# Matching a wanted formation energy within a set of crystals that contain hafnium

The task is to find, among 13 crystals that contain hafnium, a crystal with a formation energy of -2.39 eV/atom, within 0.09 eV/atom. We calculate the formation energy for one candidate after another, with RPBE in VASP.

From earlier calculations, the mean nearest-neighbour distance of each candidate is already known. The values are listed below.

| candidate | structure | mean nearest-neighbour distance (Å) |
|---|---|---|
| Hf2PN | R-3m | 2.3935 |
| HfC | rock salt | 2.3361 |
| ZrHfSiGeO8 | I-4m2 | 1.7927 |
| ZrHf | Cmmm | 3.1262 |
| HfTiC2 | P4/nmm | 2.1900 |
| Hf2Cd | I4/mmm | 3.0899 |
| HfWSe8 | P422 | 2.6197 |
| HfNbN2 | P-6m2 | 2.2539 |
| ZrHfPb2O6 | P4mm | 2.1558 |
| HfTaC2 | P-6m2 | 2.2730 |
| HfNb3N4 | Pm-3m | 2.2478 |
| HfWS8 | P422 | 2.2788 |
| ZrHfGeSnO8 | I-4 | 1.9599 |

Among crystals that contain hafnium, a larger mean nearest-neighbour distance has mostly gone together with a higher formation energy in earlier results. This helps us decide which candidate to try next. For HfC, the first crystal we calculate, the formation energy is -1.01 eV/atom. Since the value is too high, the next candidate should have a smaller mean nearest-neighbour distance. We take ZrHfSiGeO8, with 1.7927 Å, which gives -2.66 eV/atom. A linear estimate gives a mean nearest-neighbour distance of about 1.8816 Å. Among the remaining candidates, ZrHfGeSnO8 comes closest at 1.9599 Å. It gives -2.33 eV/atom. That matches the target of -2.39 eV/atom, so this is the crystal we wanted, and the search is complete after three runs.